**Tuning the electron affinity of MgCdS2 (P3m1) by thickness of a film with (11-20) faces**

The question is which thickness of a film with (11-20) faces gives MgCdS2 (P3m1) an electron affinity of 3.698 eV, allowing a deviation of 0.020 eV. I answer it with VASP, at the r2SCAN level. Only the settings 6.1, 8.1, 10.2 and 12.2 Å are open to calculation.

At 6.1 Å the result is 3.371 eV. The first run used a setting at one end of the available range, and its result was too low. Only the settings on one side of it are left, so I run 8.1 Å next. It gives 3.583 eV. The change was in the right direction but too small, so I take 10.2 Å next and obtain 3.600 eV. That moved toward the target without reaching it. I continue in the same direction to 12.2 Å and get 3.689 eV. This is within the tolerance, so I stop here.

Below, in order of execution, are all the runs covered in this entry.

```
thickness (Å)  electron affinity (eV)
6.1                             3.371
8.1                             3.583
10.2                            3.600
12.2                            3.689
```